I looked for the strain along [100] under uniaxial stress that gives NaSb (P2_1/c) a uniaxial stress of -0.5 GPa, allowing 0.1 GPa either way. The calculations use PBE in VASP 6.6.1. The available runs cover -3, -1.5, +1.5 and +3 % and nothing in between.

The run at +3 % comes out at 0.5 GPa.

With the value too high, I used what is known from physics: more stretching needs more tensile stress. That pointed me to -1.5 %, and the run gave -0.2 GPa.

Drawing a straight line through the last two results puts the target at about -3.4 %. At -3 %, the nearest setting I can use, the result is -0.5 GPa.

So the answer is -3 %, where the value is -0.5 GPa, close enough to -0.5 GPa. I needed three runs.